## Tuning the mean nearest-neighbour distance of TaNbN2 (Ama2) by biaxial strain in the (100) plane

The task is to locate the biaxial strain in the (100) plane at which TaNbN2 (Ama2) reaches a mean nearest-neighbour distance of 2.236 Å, with a tolerance of 0.001 Å. Calculations were done with PBE in VASP. Only the following settings can be checked: -1.6, -0.8, 0, +0.8 and +1.6 %.

First, at 0 %: 2.229 Å.

So far the value is too low, and stretching a crystal usually moves its atoms apart. On that basis +1.6 % is next. Outcome: 2.244 Å.

On a linear estimate the target lies at about +0.75 %. Running at the nearest available setting, +0.8 %, yields 2.237 Å.

This lies within tolerance of the target of 2.236 Å, and the search ends after three runs.